Search over strain along [0001] under uniaxial stress for the density of RhPb (P6/mmm)

Calculations with LDA in GPAW determine the strain along [0001] under uniaxial stress at which the density of RhPb (P6/mmm) comes to 12.739 g/cm³, within 0.005 g/cm³. The available settings are limited to 0, +0.5, +1 and +1.5 %.

Starting at 0 % gives a value of 12.804 g/cm³. So far the value was too high. The next setting, +0.5 %, lies on the side indicated by the fact that stretching a crystal usually lowers its density. Its result was 12.773 g/cm³.

A linear estimate from the last two results puts the target near +1.05 %. The closest setting is +1 %, which gives 12.739 g/cm³. This meets the target of 12.739 g/cm³ within the tolerance, and the search stops after three runs.